The target is a band gap of 2.848 eV for Li2TaNbO6 (R-3). A deviation of up to 0.008 eV is acceptable. We change the pressure and calculate with PBEsol in VASP 6.6.1. Only the following settings can be chosen for a run: 0, 2, 4 and 6 GPa.

First we try 0 GPa. We obtain 2.828 eV. A result that is too low at the outermost setting leaves only one direction open. The subsequent run therefore used 2 GPa, for which the value was 2.870 eV. We are left with two neighbouring settings, 0 GPa and 2 GPa. Their results enclose the target, 2.848 eV. Still, neither is close enough. The best we have is 0 GPa, which gives 2.828 eV. A linear estimate puts the target at about 1.0 GPa.